Setting the transverse strain of Zn5Te3Se2 (I-4m2) through the choice of strain along [001] under uniaxial stress

Using LAMMPS 22 Jul 2025 with Stillinger-Weber, we change the strain along [001] under uniaxial stress for Zn5Te3Se2 (I-4m2) until its transverse strain lies within 0.100 % of 1.087 %. Calculations are limited to the settings -3, -1.5, +1.5 and +3 %.

Starting point: -1.5 %, giving 0.519 %. The value so far is too low. Since a crystal that is stretched in one direction usually shrinks across it, the next setting is -3 %, which gives 1.069 %. The result is close enough to 1.087 %, and the search ends here.